The question was at which biaxial strain in the (001) plane the mean nearest-neighbour distance of Fe5Co4Ni (Cmmm) reaches 2.456 Å, within 0.001 Å. We answered it with EAM calculations in LAMMPS 22 Jul 2025. Runs were only possible at 0, +0.8, +1.6 and +2.4 %.

Starting at 0 %, we obtained 2.454 Å. Because stretching a crystal usually moves its atoms apart and the last result was too low, the next setting followed directly: +1.6 %. Its run gave 2.460 Å. Drawing a straight line through the last two results put the target near +0.53 %. The closest setting we could use was +0.8 %. It gave 2.457 Å. This was close enough to 2.456 Å, which ended the search after three runs.

Below, the runs described so far are listed in the order they were carried out.

```
strain (%)  mean nearest-neighbour distance (Å)
0                                         2.454
1.6                                       2.460
0.8                                       2.457
```